This search concerns 8 crystals that contain oxygen, of which one with a maximum zone-centre phonon frequency without LO shift within 8.0 cm⁻¹ of 704.2 cm⁻¹ is to be found. Each candidate is evaluated separately in MACE 0.3.16 with MACE-MPA-0. The following values of mean nearest-neighbour distance were taken from earlier calculations on the candidates.

```
candidate   structure  mean nearest-neighbour distance (Å)
CrGaO3            R3c                                1.951
Ba2LaAu3O7       Pmmm                                2.242
ScFeBi2O6          Cm                                2.024
La4CoPdO8        C2/m                                2.149
La5YO9             R3                                2.383
HfNbNO3          P2_1                                2.026
Sc3AlO6            R3                                1.990
Sc4O            Pm-3m                                2.472
```

The choice of candidates is guided by earlier results for crystals that contain oxygen, in which a larger mean nearest-neighbour distance mostly goes with a lower maximum zone-centre phonon frequency without LO shift.

The search begins with Ba2LaAu3O7, giving 596.8 cm⁻¹. As the last result is too low, HfNbNO3, with a smaller mean nearest-neighbour distance (2.026 Å), was calculated next and gave 708.9 cm⁻¹. With this result inside the tolerance, the search among the crystals was concluded after two runs.